**Which of the crystals that contain scandium has the wanted band gap**

We searched 10 crystals that contain scandium for one with a band gap of 3.3 eV, within 0.2 eV, computing the band gap of each candidate in turn with LDA in GPAW 26.7.0. Before the calculations, the structures were relaxed with a different method, PBEsol. The mean atomic mass, already known for every candidate, is listed below.

| candidate | mean atomic mass (u) |
|---|---|
| BaSrScBiO6 (R3) | 57.5 |
| Sc3ZrHf4Si4Ge4 (Cm) | 83.9 |
| Cs6Y2ScAs3Se3 (P-62m) | 98.8 |
| Sc2AlGaS6 (Cm) | 37.9 |
| YScAl2O6 (Imm2) | 28.4 |
| LuYSc2O6 (R3) | 45.0 |
| MgScGaO4 (Imma) | 29.0 |
| Sc4HgPb (P-6m2) | 97.9 |
| Sr2ScTaO6 (Pmm2) | 49.7 |
| Y2ScAlO6 (R3) | 34.6 |

Earlier results for crystals that contain scandium show that those with a higher mean atomic mass mostly have a smaller band gap, which guides the choice among these candidates.

1. The search began with BaSrScBiO6, with a result of 2.0 eV.
2. Too low, so a lower mean atomic mass was needed next. Sc2AlGaS6, with a mean atomic mass of 37.9 u, yields 1.1 eV.
3. With Sc2AlGaS6 the value moved the wrong way, so the mean atomic mass is not the only factor at work, and we carried on with the remaining candidates. Since the result is too low, we chose YScAl2O6, whose mean atomic mass is lower at 28.4 u, and obtained 3.8 eV.
4. Joining the last two results by a straight line suggests a mean atomic mass of roughly 30.2 u. The closest remaining candidate is MgScGaO4, at 29.0 u, which yields 3.3 eV.

The search ends with MgScGaO4, whose value of 3.3 eV meets the target after four runs.